We seek, among 15 crystals of space group Cm, a crystal whose transverse speed of sound equals 2.063 km/s to within 0.100 km/s, calculating the transverse speed of sound of each candidate in turn with the unnamed code using PBE. The following table records the mean atomic mass, already known for every candidate.

| candidate | mean atomic mass (u) |
|---|---|
| W2MoN3 | 84 |
| Sn4Se5S3 | 80 |
| ZrHf2SnO8 | 58 |
| Ge3PbTeSe3 | 99 |
| Al4In2As5P | 62 |
| YAlGaN3 | 38 |
| GaInN2 | 53 |
| AlGa2B3P6 | 32 |
| Li4GeCS6 | 25 |
| GaIn2P3 | 65 |
| Cd2Hg3Te3Se2 | 137 |
| NbVW2 | 128 |
| ScAlGa2N4 | 33 |
| ScGa2N3 | 38 |
| AlIn3Sb2P2 | 85 |

Earlier results for crystals of space group Cm point to a common trend: where the mean atomic mass is higher, the transverse speed of sound is mostly lower. This relation guided the choice of candidates.

The first calculation, for ZrHf2SnO8, returns 2.569 km/s.

Too high a result leads next to Sn4Se5S3, whose mean atomic mass of 80 u is higher, and the calculation gives 2.052 km/s.

With a result of 2.052 km/s, Sn4Se5S3 satisfies the target of 2.063 km/s, and the search ends after two runs.